Matching a wanted formation energy within crystals that contain lutetium

MACE-MPA-0 calculations in MACE 0.3.16, one candidate at a time, are used to find which of 13 crystals that contain lutetium has a formation energy of -1.8347 eV/atom to within 0.0900 eV/atom.

Earlier calculations give the volume per atom of each candidate:

| candidate | volume per atom (Å³) |
|---|---|
| LaLuBiAs (R3m) | 29.6 |
| Lu2MgTiO6 (P4/mmm) | 11.2 |
| LuNbSiGeO8 (I-4m2) | 11.6 |
| Lu2CuO4 (I4/mmm) | 11.9 |
| Lu3ScS4 (Pm-3m) | 19.3 |
| Lu2TaNbO8 (I-4m2) | 14.4 |
| LuScO3 (P3m1) | 12.0 |
| LuInO3 (P3m1) | 12.8 |
| K2LaLuS4 (C2/m) | 27.2 |
| LuYAl2O6 (Imm2) | 10.2 |
| CeLu2YO6 (R32) | 14.3 |
| CaLu2S4 (spinel) | 25.8 |
| LuTlSeS (R3m) | 27.0 |

For crystals that contain lutetium, earlier results link volume per atom and formation energy: where the volume per atom is larger, the formation energy is mostly higher as well. This sets the order of the search.

The first candidate is LuInO3. Its formation energy comes out as -2.6774 eV/atom.

Too low, so a crystal with a larger volume per atom is next: Lu3ScS4 (volume per atom 19.3 Å³). It gives -1.8703 eV/atom.

The result is close enough to -1.8347 eV/atom, and the search ends with this crystal.